Among 12 crystals of three elements, we look for one with a band gap of 1.05 eV within 0.10 eV. PBE+U calculations in Quantum ESPRESSO 7.5 handle one candidate after the other. We take the crystal structures from relaxations carried out with PBE.

The table below lists the mean atomic mass of each candidate, which is already known.

| candidate | mean atomic mass (u) |
|---|---|
| MgSiO3 (R32) | 20.08 |
| ZnSiO3 (R32) | 28.29 |
| Mg3HgS4 (Cm) | 50.22 |
| BaTiO3 (P4mm) | 46.64 |
| HfZnO3 (R3c) | 58.37 |
| Mg2SiO4 (I4/mmm) | 20.10 |
| CaCu2O2 (I4_1/amd) | 39.83 |
| MnCdS2 (Cm) | 57.87 |
| SnPbO3 (cubic perovskite) | 74.78 |
| Cd2TeSe (R3m) | 107.85 |
| Zn2TeSe (R3m) | 84.33 |
| HfTi3O8 (Immm) | 37.51 |

This trend holds for crystals of three elements in earlier results: as the mean atomic mass gets higher, the band gap mostly gets smaller. It guides which candidate comes next.

First, we calculate MgSiO3 and obtain 4.88 eV.

To bring the value down, the next candidate is Zn2TeSe, with a higher mean atomic mass of 84.33 u. It gives 0.53 eV.

A linear estimate from the last two results places the target near a mean atomic mass of 76.65 u. The closest remaining candidate is SnPbO3, at 74.78 u, which yields 1.01 eV.

That matches the target of 1.05 eV within the tolerance, and the search ends after three runs.